### Finding the biaxial strain in the (10-10) plane at which Co4NiSi10 (R-3m) reaches a target mean nearest-neighbour distance

For Co4NiSi10 (R-3m), a mean nearest-neighbour distance of 2.284 Å is wanted, within 0.001 Å. The biaxial strain in the (10-10) plane that gives it is found from LDA calculations in the unnamed plane-wave code. Runs are possible only at 0, +0.8, +1.6 and +2.4 %.

At 0 %, a first value of 2.269 Å is obtained. +1.6 % is chosen next. The reason is that the current value is too low and stretching a crystal usually moves its atoms apart. The run at +1.6 % gives 2.281 Å. The last step went the right way, but not far enough. So +2.4 % is tried, further on. It gives 2.284 Å. The tolerance is met, so no further runs are needed.